Which of the 12 crystals that contain germanium reaches a volume per atom of 17.737 Å³, within 0.400 Å³, follows from calculations with HSE06 in the unnamed code, run for one candidate at a time. The table below gives the known mean atomic mass for all candidates.

```
candidate          structure  mean atomic mass (u)
Mg2Ge3                  C2/m                 53.30
Sc2GeTe4               I-4m2                 96.13
SiGe2Sn3N8                Cm                 45.82
Zn2Ge3                  C2/m                 69.73
CaGeO3      cubic perovskite                 32.14
Si3GeC4                   Cm                 25.62
Si2GeSn3N8                Cm                 42.64
Si4Ge3C                P-43m                 42.78
SiGe                  P6_3mc                 50.36
Si2GeC                 P-4m2                 35.20
GeSiC2                    Cm                 31.18
Si3Ge3N8                  Cc                 29.59
```

Earlier results for crystals that contain germanium show that those with a higher mean atomic mass mostly have a larger volume per atom. This guides the choice of candidates.

1. The first candidate is Si2GeC. Its volume per atom is 15.039 Å³.
2. Since the value lies below the target, the search picks SiGe2Sn3N8, whose mean atomic mass of 45.82 u is higher. It gives 11.146 Å³.
3. SiGe2Sn3N8 moves the result away from the target, which shows that the mean atomic mass alone does not decide the outcome. Since the value lies below the target, the search picks Zn2Ge3, whose mean atomic mass of 69.73 u is higher. It gives 17.909 Å³.

This matches the target of 17.737 Å³, and the search ends after three runs.